Using PBEsol in VASP 6.6.1, we search for the biaxial strain in the (001) plane at which the volume per atom of AlGa2BN4 (Pm) lies within 0.02 Å³ of 9.33 Å³. We are restricted to the settings -3, -2, -1 and 0 %, and no other runs can be performed.

We begin at -3 % and obtain 9.20 Å³. So far the value is too low. Since stretching a crystal usually gives it more volume, the next setting should lie on the side that corrects this, and we therefore try -2 %, which gives 9.34 Å³. That is close enough to 9.33 Å³ to meet the tolerance, and the search is therefore finished.